## Pressure needed to reach a target lattice parameter c in AlBAs2 (R3m)

The task is to find the pressure at which AlBAs2 (R3m) has a lattice parameter c of 18.003 Å, to within 0.020 Å. The calculations use PBE+D3(BJ) in Quantum ESPRESSO. For this question, results exist at 0, 5, 10, 15 and 20 GPa only.

We begin at 15 GPa, where the calculation gives 18.051 Å. The value so far is too high. Since pressure usually shortens the lattice parameters, the next setting to try is 20 GPa, which gives 17.940 Å. No available setting meets the target. Of the neighbouring settings 15 GPa and 20 GPa, whose results bracket 18.003 Å, neither is close enough, and 15 GPa comes nearest with 18.051 Å. Linear interpolation between them puts the target at about 17.2 GPa.